This search looks among 15 crystals of three elements for one with a minimum direct gap of 1.982 eV, within 0.200 eV. Candidates are calculated one by one with revPBE in GPAW 26.7.0. These calculations start from structures relaxed with a different method, PBEsol.

The mean atomic mass is known for all candidates. It is listed below.

| candidate | structure | mean atomic mass (u) |
|---|---|---|
| Mg2CdO3 | P6_3mc | 34.84 |
| YAlO3 | R-3c | 32.78 |
| MgZn2S3 | I-4m2 | 41.87 |
| KZnAs | P6_3/mmc | 59.80 |
| K3VO4 | I-42m | 29.03 |
| MgZn2O3 | P3m1 | 33.84 |
| Ga2InN3 | P6_3mc | 49.38 |
| Li2WO4 | spinel | 37.39 |
| ScIn3N4 | Pm | 55.68 |
| MoBi2O6 | Cmce | 67.77 |
| Li2SO4 | Cmcm | 15.71 |
| AlGa5P6 | Cm | 46.79 |
| Zn2CdO3 | P6_3mc | 48.53 |
| ZnSnSe2 | P3m1 | 85.51 |
| V2CdO6 | C2/m | 34.48 |

Among crystals of three elements, a higher mean atomic mass mostly goes with a smaller minimum direct gap. This follows from earlier results and guides the search.

First, K3VO4 is calculated. The result is 3.874 eV.

The result is above the target. The next choice is AlGa5P6, with a higher mean atomic mass of 46.79 u. It gives 1.902 eV.

This crystal is the one we looked for. The search ends here.